# Finding the biaxial strain in the (001) plane that gives MgZn2O3 (Cmc2_1) the wanted in-plane stress

For MgZn2O3 (Cmc2_1), I look for the biaxial strain in the (001) plane that brings the in-plane stress to -3.2 GPa, with a tolerance of 0.6 GPa. Each run is a PET-MAD-S 1.6 calculation in UPET 0.3.1. The settings at which I am able to carry out runs are -3, -1.5, +1.5 and +3 %.

A run at +3 % comes first, and it yields 5.4 GPa.

My result is too high at this point. Since more stretching needs more tensile stress, the next setting should be -1.5 %. It gives -3.4 GPa.

With this I have reached -3.2 GPa within the tolerance, after two runs in all.